**Picking, from crystals of space group P4mm, a crystal with a chosen transverse speed of sound**

Using SevenNet and SevenNet-0, the transverse speed of sound of 12 crystals of space group P4mm is calculated candidate by candidate until one reaches 1.8 km/s within 0.1 km/s. Here are the candidates together with their volume per atom, taken from earlier calculations.

| candidate | volume per atom (Å³) |
|---|---|
| ZnCrGaFe | 12.9 |
| Co2Cu4PdPt | 12.6 |
| Co3Ni3Cu2 | 11.1 |
| Al5CoNi3Cu | 12.3 |
| Mn2Fe3Ni4Pd | 12.0 |
| MnAlInCu | 15.1 |
| Li2Pt4BiAsO8 | 13.2 |
| Al3CoNiPt | 12.8 |
| Li2Pd4BiAsO8 | 13.3 |
| MnFeNiPd | 13.0 |
| Ti2V2Mn2FeCo | 12.4 |
| TaAlCoNi | 12.9 |

Earlier results for crystals of space group P4mm show that those with a larger volume per atom mostly have a lower transverse speed of sound. This guides the choice of the next candidate.

Starting with Mn2Fe3Ni4Pd, the calculation gives a transverse speed of sound of 2.6 km/s. Too high, then. Next is Li2Pd4BiAsO8, whose volume per atom of 13.3 Å³ is larger, and it yields 1.7 km/s. This is the crystal we were looking for, so the search ends.